**Finding a crystal with a given formation energy among crystals that contain lithium**

This section searches 15 crystals that contain lithium for one with a formation energy of −1.106 eV/atom, to within 0.090 eV/atom. Candidates are calculated one at a time with PBEsol in VASP 6.6.1.

The volume per atom of each candidate, known from earlier calculations, is listed in the table below.

| candidate | structure | volume per atom (Å³) |
|---|---|---|
| BaLiTiNbO6 | F-43m | 12.29 |
| LiVCl4 | I4_1md | 19.54 |
| SrLi2TaNbS7 | Cmmm | 19.63 |
| BaLi10La | Pmmm | 26.00 |
| Li6NbAsO8 | P2 | 8.88 |
| Li2AlRhO4 | P-3m1 | 10.70 |
| Li2Zn2PN | R3m | 12.39 |
| LiNi2Si | Heusler | 10.29 |
| NaLi3C2O6 | C2/m | 10.35 |
| Li2TaCo3O8 | R-3m | 9.52 |
| LiZnPS4 | I-4 | 20.81 |
| LiOsO3 | R3c | 9.74 |
| LiIn2AgTe4 | I-4 | 32.66 |
| Li2NbVO6 | Fm-3m | 11.01 |
| LiMg7 | Im-3m | 21.89 |

Earlier results suggest a useful rule for crystals that contain lithium: where the volume per atom is larger, the formation energy is mostly higher as well. The search followed this rule in choosing candidates.

The first calculation is made for Li2NbVO6 and gives −2.350 eV/atom. With the result too low, LiZnPS4 is chosen next for its larger volume per atom of 20.81 Å³. It gives −0.682 eV/atom. By a linear estimate from the last two runs, the target lies at a volume per atom of about 18.32 Å³. The calculation for the nearest remaining candidate, LiVCl4 with 19.54 Å³, gives −1.426 eV/atom. The value falls short of the target, and the search therefore moves to a larger volume per atom. For SrLi2TaNbS7, with a volume per atom of 19.63 Å³, the result is −1.141 eV/atom. This crystal is therefore the one that was sought, found after four runs.